Here's a search through 8 crystals of space group P4mm for a minimum direct gap of 3.860 eV (tolerance 0.080 eV). Each minimum direct gap is a G0W0@PBEsol calculation in VASP, done one candidate at a time. Before these calculations, the structures had been relaxed with PBE+D3(BJ), which is another method. For each candidate, the mean atomic mass is already available:

| candidate | mean atomic mass (u) |
|---|---|
| MgTiO3 | 24 |
| Bi2IBrO2 | 109 |
| MgHfO3 | 50 |
| Cu2ICl | 72 |
| MgZrO3 | 33 |
| Ag2ICl | 95 |
| MgGeO3 | 29 |
| Sb2IBrO2 | 80 |

Looking at earlier results for crystals of space group P4mm, those with a higher mean atomic mass tend to have a smaller minimum direct gap. I used that to pick candidates.

I started with Bi2IBrO2, which gives 2.962 eV. Since the result is below the target, I picked a crystal with a lower mean atomic mass, Sb2IBrO2 with 80 u, and got 2.497 eV. Sb2IBrO2 went in the opposite direction to what the mean atomic mass suggested, so the mean atomic mass is only a rough guide. Since the result is below the target, I picked a crystal with a lower mean atomic mass, MgHfO3 with 50 u, and got 3.846 eV. This crystal fits 3.860 eV, which means the search is over after three runs.